**Selection from crystals that contain tin by bulk modulus**

Among 10 crystals that contain tin, a crystal with a bulk modulus of 71.3 GPa, within 4.0 GPa, was sought. The bulk modulus was calculated for one candidate at a time with optB86b-vdW in VASP 6.6.1. The candidates and their volumes per atom, as obtained in earlier calculations, are as follows.

| candidate | volume per atom (Å³) |
|---|---|
| PtSn2 (fluorite) | 22.97 |
| CdSn3Pb2Te6 (P4/mmm) | 32.20 |
| Sr3SnO (Pm-3m) | 26.91 |
| BaSnO3 (cubic perovskite) | 14.26 |
| Ba2TiSnO6 (Fm-3m) | 13.48 |
| SnPb3O (Pm-3m) | 25.41 |
| SnSb (rock salt) | 29.11 |
| SnP (rock salt) | 21.62 |
| Ca3SnO (Pm-3m) | 22.03 |
| SnBi (rock salt) | 31.50 |

For crystals that contain tin, earlier results indicate that the bulk modulus tends to be lower when the volume per atom is larger. This was used to select the next candidate. Starting with BaSnO3, the bulk modulus comes out as 145.7 GPa. The value lies above the target. SnPb3O, whose volume per atom is larger at 25.41 Å³, was calculated next and gives 60.0 GPa. The linear estimate from the last two results is a volume per atom of about 23.94 Å³. The closest remaining candidate is PtSn2, with 22.97 Å³, and it yields 99.0 GPa. The search was stopped after three runs. According to the results so far and the rule used to select candidates, the sought crystal should have a volume per atom in the range 22.97 Å³ to 25.41 Å³. No untried candidate lies in this range, and the closest value obtained was 60.0 GPa, for SnPb3O.